### Mean nearest-neighbour distance of Si (I-43m) as a function of strain along [001] under uniaxial stress

The aim is to find the strain along [001] under uniaxial stress at which the mean nearest-neighbour distance of Si (I-43m) reaches 2.370 Å, within 0.001 Å. This is determined by calculations with PBE in VASP 6.6.1. Results may be obtained at 0, +1.2, +2.4 and +3.6 %, but not at intermediate or other settings.

Starting at +2.4 %, the calculation gives 2.366 Å. At this stage the result was too low. It is known that stretching a crystal usually moves its atoms apart. Accordingly, the search moved to +3.6 %, where the calculated value was 2.370 Å. This satisfies the tolerance. In total the search comprised two runs.